# Tuning the mean nearest-neighbour distance of TaNb2C3 (Immm) through the biaxial strain in the (100) plane

The question was which biaxial strain in the (100) plane brings the mean nearest-neighbour distance of TaNb2C3 (Immm) to 2.1877 Å, give or take 0.0040 Å. I answered it with PBE runs in VASP. The calculations can only be done at -3.6, -2.4, -1.2 and 0 %, so those are the values to pick from.

The first run, at -3.6 %, gave 2.1597 Å. So far the value is too low. Since stretching a crystal usually moves its atoms apart, the next setting should be -2.4 %. It gives 2.1866 Å. This lies within the tolerance of the target. The search took two runs.